Calculations with HSE06 in VASP 6.6.1 are used to determine the strain along [001] under uniaxial stress at which Ba2TaBiO6 (C2/m) attains a band gap of 3.44 eV, to within 0.01 eV. Only the settings -0.75, 0, +0.75 and +1.5 % are open to calculation, which means that the value in question has to be located within this fixed set.

We begin at +0.75 %, where the calculation gives 3.49 eV. Being too high, this calls for a change of setting, but its direction cannot be told from one run. A second run at −0.75 % gives 3.56 eV.

Taking the last two results as lying on a straight line gives an estimate of about +1.82 % for the target. The closest setting available is +1.5 %, where the calculation gives 3.44 eV. This lies within the tolerance, and the search ends here.